## Finding the strain along [100] under uniaxial stress that gives Ni2Pt2Si3Ge (Pm) a desired uniaxial stress

Suppose we need the uniaxial stress of Ni2Pt2Si3Ge (Pm) to be 2.2 GPa, within 0.2 GPa. Calculations with PBE in VASP tell us which strain along [100] under uniaxial stress achieves this. Calculations are available only at the following settings: -1.5, -0.75, +0.75 and +1.5 %.

The search opens with a run at -0.75 %, which gives -1.4 GPa. With the result too low, we can rely on a simple physical fact: more stretching needs more tensile stress. The setting that this suggests next is +0.75 %, and it gives 1.4 GPa. From a linear estimate based on the last two runs, the target should be reached near +1.18 %. The closest setting we can use is +1.5 %, and it yields 2.6 GPa. Between +0.75 % and +1.5 % the result passes through 2.2 GPa, but no available setting lies close enough to it. The best we can offer is +1.5 %, which gives 2.6 GPa. If the results change linearly between the two settings, the target would be met at about +1.25 %.